Which of 12 crystals that contain boron has a formation energy of -2.3427 eV/atom, within 0.1000 eV/atom? We calculate the formation energy with MACE-MPA-0 in MACE 0.3.16, one candidate at a time. For each candidate we already have the mean nearest-neighbour distance from previous calculations:

| candidate | structure | mean nearest-neighbour distance (Å) |
|---|---|---|
| Al2InBSb2As2 | Pmm2 | 2.41 |
| TiHgB2O6 | R-3 | 1.55 |
| Ga7BAs8 | Pm | 2.38 |
| BPS2O2 | C2 | 1.66 |
| LiBS2 | I-42d | 2.07 |
| ZrB2 | P6/mmm | 2.08 |
| MgB2C2 | Pnnm | 1.71 |
| Al3B3AsP5 | Pmm2 | 2.12 |
| InB5Sb4N2 | P3m1 | 1.99 |
| SrB6 | Pm-3m | 1.89 |
| K3Ta3B2O12 | P-62m | 1.86 |
| TaVB2 | P-6m2 | 2.16 |

For crystals that contain boron, a larger mean nearest-neighbour distance has mostly gone together with a higher formation energy in earlier results, and this helps us decide which candidate to try. The first candidate is TaVB2, with a formation energy of 0.0701 eV/atom. Since the result is above the target, we look for a smaller mean nearest-neighbour distance. TiHgB2O6, at 1.55 Å, gives -2.3063 eV/atom. With a result this close to -2.3427 eV/atom, this crystal is the answer, found after two runs.